**Screening films with (311) faces for a given density of states near the Fermi level**

Which of these 8 films with (311) faces comes to a density of states near the Fermi level of 0.240 states/eV per atom, within 0.050 states/eV per atom? Each is calculated in turn with r2SCAN using the unnamed code.

The table lists the mean nearest-neighbour distance of every candidate, taken from earlier calculations.

```
candidate        crystal structure                     film  mean nearest-neighbour distance (Å)
Ir(311)                        fcc                    6.9 Å                                2.594
Ni9Si16Ge2(311)                  –  15 Å, Ge at the surface                                2.290
Pt(311)                        fcc                    4.7 Å                                2.518
Ni9Si16Sn2(311)                  –  15 Å, Sn at the surface                                2.292
Ag(311)                        fcc                    4.9 Å                                2.788
Al2Ni9Si16(311)                  –  15 Å, Al at the surface                                2.284
Pd(311)                        fcc                    3.5 Å                                2.682
NiSi2(311)                fluorite                   19.5 Å                                2.296
```

The choice of candidate follows a pattern seen earlier for films with (311) faces. Where the mean nearest-neighbour distance is larger, the density of states near the Fermi level is mostly higher as well.

The calculation for Ir(311), the first candidate, gives 1.213 states/eV per atom. Too high. The next candidate should have a smaller mean nearest-neighbour distance, so we take NiSi2(311) (2.296 Å). Its result is 0.231 states/eV per atom. With a value this close to the target of 0.240 states/eV per atom, this crystal is the answer, found after two runs.